A search among crystals that contain tellurium for a given effective electron mass

Among 12 crystals that contain tellurium, one with an effective electron mass of 0.412 mₑ (tolerance 0.010 mₑ) is sought. Candidates are calculated one after the other with PBEsol in VASP.

Previous calculations have established the minimum direct gap of each candidate. These values are collected here.

```
candidate           minimum direct gap (eV)
MgZnCd3Te5 (Cm)                        1.01
Mg3TeO6 (R-3)                          3.32
BaAgTeF (P4/nmm)                       1.57
Be2Cd3Te5 (R3m)                        1.05
WTeO6 (R-3)                            2.38
Mg3Cd2Te2Se3 (R3m)                     0.52
Li2Ga2TeS3 (C2)                        2.49
Be3HgTe2S2 (P3m1)                      0.60
Mg2HgTe2Se (I-4m2)                     0.74
Cu2B2Te3S (C2)                         0.75
GaInHgTe4 (I-4)                        0.59
MgBe3Te4 (P-43m)                       1.98
```

Earlier results for crystals that contain tellurium show that those with a larger minimum direct gap mostly have a larger effective electron mass. This guides the choice of the next candidate. The first candidate is Mg2HgTe2Se, and its effective electron mass comes out as 0.087 mₑ. Since the value is too low, the next candidate is Li2Ga2TeS3, with a larger minimum direct gap of 2.49 eV. Its result is 0.320 mₑ. A straight line through the last two results places the target at a minimum direct gap of about 3.18 eV. The closest remaining candidate is Mg3TeO6 (3.32 eV), which gives 0.415 mₑ. This crystal is the one sought, and the search ends with three runs in total.